Tuning the volume per atom of HfTa2MoC4 (R3m) by strain along [1-100] under uniaxial stress

My aim in this section is to find the strain along [1-100] under uniaxial stress at which HfTa2MoC4 (R3m) attains a volume per atom of 11.414 Å³, to within 0.020 Å³. The calculations were done with r2SCAN, using VASP. Calculations are available only at the following settings: -3, -1.5, 0, +1.5 and +3 %.

The run at -1.5 %, with which I began, gives 11.137 Å³.

The search has so far produced a value that is too low. As stretching a crystal usually gives it more volume, the setting to try next is 0 %. Its result is 11.225 Å³.

A straight line through the last two runs reaches the target at about +3.2 %. The nearest available setting is +3 %, and there I obtain 11.403 Å³.

I thus arrive at +3 %, where the value of 11.403 Å³ satisfies the target of 11.414 Å³.